# Search over the biaxial strain in its plane for a target mean nearest-neighbour distance in In8Te4Se3S (single layer)

The target is a mean nearest-neighbour distance of 2.7275 Å ± 0.0010 Å for In8Te4Se3S (single layer). The biaxial strain in its plane is varied and each setting is evaluated with PBEsol in VASP. Calculations are available only at the following settings: 0, +0.75, +1.5 and +3 %.

The first run, at 0 %, gives 2.7045 Å. The current value is too low. Since stretching a crystal usually moves its atoms apart, the next run uses +0.75 % and gives 2.7104 Å.

Taking the last two results as linear gives about +2.92 % for the target. The nearest available setting is +3 %, with 2.7280 Å. This agrees with the target within the tolerance. The search ends after three runs.

The complete run sequence, in order of execution, is given below.

| strain (%) | mean nearest-neighbour distance (Å) |
|---|---|
| 0 | 2.7045 |
| 0.75 | 2.7104 |
| 3 | 2.7280 |